**Finding the biaxial strain in the (0001) plane that gives WMoSe2S2 (P3m1) the wanted maximum zone-centre phonon frequency without LO shift**

At which biaxial strain in the (0001) plane does WMoSe2S2 (P3m1) have a maximum zone-centre phonon frequency without LO shift of 407 cm⁻¹? We accept a deviation of 1 cm⁻¹. The calculations use GFN1-xTB in tblite 0.8.0. Only the settings -2.4, -1.2, 0, +1.2 and +2.4 % can be used for the runs.

The first run is at 0 %. It gives 419 cm⁻¹. The result is above the target. To find the direction, we run at -1.2 %. This gives 426 cm⁻¹. A straight line through the last two points crosses the target near +2.1 %. The closest setting we can run is +2.4 %. It gives 407 cm⁻¹. This is close enough to 407 cm⁻¹. We stop after three runs.